Find the biaxial strain in the (001) plane for which the minimum direct gap of GaAlN2 (Pmn2_1) equals 2.714 eV, within 0.010 eV. The calculations use LDA and run in CP2K. The atomic positions and cells had already been relaxed with PBE. A calculation is possible at -0.8, 0, +0.8 and +1.6 %, but at no other setting.

At 0 %, the first calculation gives 2.746 eV. Too high. With one point we cannot tell which way to move. So we try +1.6 %. The result is 2.587 eV. The results at 0 % and +1.6 % lie on either side of the target. We try +0.8 %, which lies between them. The result is 2.692 eV. The settings 0 % and +0.8 % are neighbours. The target 2.714 eV lies between their results, but neither result is within the tolerance. The closest is +0.8 %, with 2.692 eV. A straight line between the two results reaches the target at about +0.47 %.